## Selecting from crystals of space group Fm-3m that contain antimony by shear modulus

We searched 9 crystals of space group Fm-3m that contain antimony for a shear modulus of 22.6 GPa within 4.0 GPa, calculating one candidate at a time with PET-OMAD-S in UPET.

Each candidate's mean nearest-neighbour distance, from earlier calculations:

| candidate | mean nearest-neighbour distance (Å) |
|---|---|
| NaSbF6 | 1.96 |
| Rb2NbSbO6 | 2.17 |
| Ba2SbPS6 | 2.54 |
| K2TaSbO6 | 2.15 |
| Li3Sb | 2.81 |
| Na3Sb | 3.23 |
| Cs2AgSbCl6 | 2.86 |
| Sr6BiSbN2 | 2.79 |
| K3Sb | 3.63 |

The choice is guided by earlier results for crystals of space group Fm-3m that contain antimony: where the mean nearest-neighbour distance is larger, the shear modulus is mostly lower.

Starting with Cs2AgSbCl6, the shear modulus comes out as 10.2 GPa. Below the target, hence Sr6BiSbN2 next, whose mean nearest-neighbour distance of 2.79 Å is smaller. Result: 43.7 GPa. Since the value is too high, we pick Li3Sb with its larger mean nearest-neighbour distance (2.81 Å) and obtain 22.6 GPa. After three runs, Li3Sb gives 22.6 GPa and meets the target of 22.6 GPa.